### Finding the pressure at which NbC (rock salt) reaches a chosen Young's modulus

For NbC (rock salt), the question is what pressure gives a Young's modulus of 540.30 GPa, within 2.00 GPa. Runs at different settings were calculated in VASP 6.6.1 with PBEsol. No settings other than 0, 2.5, 5 and 7.5 GPa can be used in the calculations.

The first run, at 0 GPa, gives 524.86 GPa. Since the first result was too low and it came from the setting at the very end of the range, the search had to move in the only direction left. This led to 2.5 GPa, which gave 536.27 GPa. The result is closer but still short of the target, so the next run is at 5 GPa, further in the same direction. It gives 547.38 GPa. Between 2.5 GPa and 5 GPa there are no further settings to try, and the target of 540.30 GPa lies between their results without either being within the tolerance. The closest result is 536.27 GPa, obtained with 2.5 GPa. A straight line between the two points crosses the target at about 3.4 GPa.